## Target density of MoTeSe (P-6m2) via control of biaxial strain in the (0001) plane

The question is at which biaxial strain in the (0001) plane the density of MoTeSe (P-6m2) equals 7.699 g/cm³, to within 0.030 g/cm³. It is answered by r2SCAN+D3(BJ) calculations carried out in the unnamed plane-wave code. Runs are available only at the following settings: -4.5, -3, -1.5 and 0 %.

Run 1, at 0 %: 7.339 g/cm³. The current result is too low. It is known that stretching a crystal usually lowers its density. Accordingly, -1.5 % is chosen next. Result: 7.511 g/cm³. The last two results, joined by a straight line, put the target near -3.1 %. The run is made at -3 %, the closest available setting, and gives 7.690 g/cm³. This is within the tolerance, and the search ends.

Summary of all runs, in the order carried out:

```
strain (%)	density (g/cm³)
0	7.339
-1.5	7.511
-3	7.690
```